This section determines which share of Cu replaced by Zn brings the distance to the site's neighbours of AlCu (C2/m) to 2.613 Å within 0.002 Å, using PBEsol in VASP 6.6.1. Calculations are available only at 0, 6.67, 10 and 20 %.

The search starts at 20 %, where the result is 2.628 Å.

A value that is too high at the extreme setting of the range leaves only one direction open. The search continued with 10 % and obtained 2.613 Å.

This lies within the tolerance, and the search ends after two runs.